The pressure is sought at which SiC (wurtzite) has a lattice parameter a of 2.9948 Å, within 0.0040 Å, using calculations with LDA in Quantum ESPRESSO. Runs could be performed at 0, 5, 10, 15 and 20 GPa and at no other settings.

The initial run at 0 GPa yields 3.0556 Å. The result is too high, and because pressure usually shortens the lattice parameters, the search moves to 5 GPa, where the value is 3.0345 Å. A straight line through the last two runs reaches the target at about 14.4 GPa. The nearest available setting, 15 GPa, gives 2.9973 Å. This falls within the tolerance, which concludes the search.

The table below summarizes every run, arranged in the sequence in which it was performed.

```
pressure (GPa)   a (Å)
0               3.0556
5               3.0345
15              2.9973
```